Among 11 crystals of space group P6/mmm, the aim was a volume per atom of 14.40 Å³ to within 0.50 Å³. Each candidate was calculated in turn with PBEsol+D4 in VASP.

The known mean atomic mass of all candidates is given below.

```
candidate,mean atomic mass (u)
TlBi2,207
CeRh3B2,78
HfB2,67
Hf,178
Si,28
SiTe,78
MgB2,15
TiB2,23
Ti,48
ZrB2,38
ScSi2,34
```

For crystals of space group P6/mmm, a higher mean atomic mass had mostly come with a larger volume per atom in earlier results, so the search followed that trend.

1. For the first candidate, ScSi2, the volume per atom came out as 16.07 Å³.
2. The result was above the target, so MgB2 came next, at a lower mean atomic mass of 15 u. It gave 9.31 Å³.
3. From a straight line through the two latest results, the target lay near a mean atomic mass of 29 u. We took Si, at 28 u, and obtained 14.42 Å³.

It met the target of 14.40 Å³, so no further crystals were examined.